### Biaxial strain in the (0001) plane as a handle on the band gap of HfSn2S6 (P-3m1)

So, for HfSn2S6 (P-3m1), we're looking for the biaxial strain in the (0001) plane where the band gap comes out at 0.770 eV, within 0.010 eV. Each run is a PBEsol calculation in SIESTA. For the structures, we used ones already relaxed with r2SCAN+D3(BJ), a separate method from the one used here. Our options for the calculation are -3, -2, -1 and 0 %. Any answer has to be one of these.

At 0 %, the first calculation comes out at 1.045 eV. Look at where we started: an end of the range, and the value was already too high. Only one direction is left, so we go to -1 %, which gives 1.000 eV. We moved toward the target but fell short. Continuing in the same direction to -2 % gives 0.893 eV. Drawing a straight line through these two points, the target falls at roughly -3.1 %. We go to -3 %, the closest setting we can use, and get 0.772 eV. Close enough to 0.770 eV, and the search ends after four runs.